Finding the strain along [0001] under uniaxial stress at which BaPbSO (R3m) reaches a given mean nearest-neighbour distance

For BaPbSO (R3m), the mean nearest-neighbour distance depends on the strain along [0001] under uniaxial stress. The aim is a mean nearest-neighbour distance of 2.805 Å, within 0.001 Å. We calculate it with RPBE in SIESTA. Only the settings -2, -1, 0, +1 and +2 % can be computed. Values between them are not available.

A first calculation at 0 % yields 2.801 Å. The result lies too low. A single run cannot tell us the direction. A second run at +1 % gives 2.798 Å. On a linear estimate, the target lies at about -1.3 %. The nearest setting we can use is -1 %. There the value is 2.803 Å. A linear estimate from the last two results points to about -1.8 %. We take the closest setting, -2 %, and obtain 2.805 Å. The result is close enough to 2.805 Å. The search is complete after four runs.